### Searching crystals that contain arsenic for a given density

The density is to be 6.60 g/cm³, within 0.10 g/cm³, for one of 11 crystals that contain arsenic. Candidates are calculated singly with rVV10, using the unnamed code.

For every candidate the mean atomic mass is known in advance:

```
candidate      structure  mean atomic mass (u)
TiAl2GaSb2As2      P-4m2                 70.61
InB2As3             Fmm2                 60.20
B2AsN               Imm2                 27.64
Bi5AsTe3Se3         P3m1                144.96
AlBAs2              Amm2                 46.91
BiAsTe3             C2/m                133.34
Ga2AsI              P3m1                 85.32
Al5InAsN5           P3m1                 32.89
Al4Ga2As3I3           Cm                 71.07
GaAsP2Se6             R3                 68.04
AsS2                C2/m                 46.35
```

For crystals that contain arsenic, earlier results show the density is mostly higher where the mean atomic mass is higher. That points the way.

The first candidate is B2AsN. Its density comes out at 3.29 g/cm³. The value is too low. Moving to a higher mean atomic mass, BiAsTe3 (133.34 u) gives 6.66 g/cm³. The target of 6.60 g/cm³ is met by BiAsTe3 (6.66 g/cm³), after two runs.